Aim of this series: the biaxial strain in its plane giving NbReMo2S8 (single layer) a minimum direct gap of 0.945 eV within 0.010 eV, found from runs with PBE in SIESTA 5.4.2. Settings available for the runs: 0, +1, +2 and +3 %. Nothing in between could be run.

First run at 0 %: 1.142 eV. The first run had used a setting at one end of the range, and its result was too high. Only settings on one side were left, so +1 % came next. It gave 1.078 eV. Fitting a straight line to the last two runs gave about +3.1 %. The closest setting on hand, +3 %, was run next and gave 0.938 eV. The result lay within the tolerance, so the search stopped there.